Question: which of 12 crystals of three elements has an effective hole mass of 0.272 mₑ, within 0.030 mₑ? The effective hole mass is calculated with PBEsol+D3(BJ) in GPAW 26.7.0, one candidate at a time.

Each candidate's minimum direct gap, taken from earlier calculations:

```
candidate     structure  minimum direct gap (eV)
InHF2            P4/mmm                    2.223
NaICl2             R-3m                    2.195
Ga2InP3            P3m1                    1.057
BeHgS2              R3m                    0.850
Cs2BrCl          P4/mmm                    4.728
LiGaC      half-Heusler                    1.939
CaMg2Sb2          P-3m1                    1.439
KAlSi      half-Heusler                    0.615
ZnSiN2              R3m                    0.784
Al2GaAs3          I-4m2                    1.332
LiAlC      half-Heusler                    3.389
GaInS2            P-6m2                    0.987
```

The choice is guided by earlier results for crystals of three elements: a larger minimum direct gap has mostly come with a larger effective hole mass.

InHF2 comes first. Its effective hole mass is 0.565 mₑ.

To come down, the next choice is Ga2InP3, whose minimum direct gap of 1.057 eV is smaller. It gives 0.205 mₑ.

A straight line through the last two results puts the target at a minimum direct gap of about 1.274 eV. Of those left, Al2GaAs3 comes nearest (1.332 eV) and gives 0.193 mₑ.

Against the rule of thumb, Al2GaAs3 lands further from the target. The minimum direct gap alone does not decide the result, and the search continues. Since the result falls short of the target, the next candidate is chosen with a larger minimum direct gap. This is CaMg2Sb2, with a minimum direct gap of 1.439 eV, and its calculation yields 0.212 mₑ.

To go up, the next choice is LiGaC, whose minimum direct gap of 1.939 eV is larger. It gives 0.275 mₑ.

This is the crystal that was wanted, and the search ends.